### BN (Fmm2): the biaxial strain in the (010) plane required for a given mean nearest-neighbour distance

What biaxial strain in the (010) plane brings the mean nearest-neighbour distance of BN (Fmm2) to 1.458 Å, within 0.002 Å? This was settled by calculations with GFN1-xTB, using tblite 0.8.0. The answer has to be looked for among -1.5, -0.75, 0, +0.75 and +1.5 %, since runs are possible at these settings only.

A first run was made at -1.5 % and gave 1.424 Å.

It is known that stretching a crystal usually moves its atoms apart. With the current value too low, the search was therefore moved to 0 %, where 1.446 Å was found.

The last two runs, joined by a straight line, reach the target at about +0.82 %. The run at +0.75 %, the nearest available setting, gave 1.457 Å.

The target of 1.458 Å is met within the tolerance, so no further runs were needed.

The runs referred to above are summarised in the following table, in the order in which they were performed.

```
strain (%)  mean nearest-neighbour distance (Å)
-1.5                                      1.424
0                                         1.446
0.75                                      1.457
```